# Search among films with (11-20) faces for a target electron affinity

The electron affinity of 12 films with (11-20) faces is calculated one candidate at a time, with PBEsol in VASP 6.6.1, until one reaches 4.92 eV within 0.08 eV. Structures were relaxed beforehand with PBE.

The band gap of each candidate, known from earlier calculations, is listed below.

```
candidate,crystal structure,film,band gap (eV)
AlBiO3(11-20),R3c,8.1 Å,2.8
Li3As(11-20),P6/mmm,4.5 Å,1.1
AlInSbAs(11-20),P3m1,19.7 Å,0.4
YAl2InN4(11-20),P3m1,8.5 Å,1.3
AlGa2As3(11-20),P3m1,6.1 Å,0.3
BaAg2S2(11-20),P-3m1,8.8 Å,1.0
InCuO2(11-20),R3m,3.5 Å,0.8
LiAlO2(11-20),R-3m,8.5 Å,3.5
Ga2PN(11-20),P3m1,7.1 Å,1.0
In2BAs3(11-20),P3m1,8.1 Å,0.6
CuAgCl2(11-20),P3m1,7.9 Å,1.3
Al2CS(11-20),R3m,3.5 Å,1.8
```

Among films with (11-20) faces, those with a larger band gap have mostly had a smaller electron affinity in earlier results, and the search uses this.

Starting with CuAgCl2(11-20) gives an electron affinity of 4.21 eV. The value falls short of the target, so the next candidate has a smaller band gap. In2BAs3(11-20), at 0.6 eV, gives 4.21 eV. The value lies below the target, so AlGa2As3(11-20) is chosen for its smaller band gap, 0.3 eV. It yields 4.87 eV. This is within the tolerance, and the search stops at this crystal after three runs.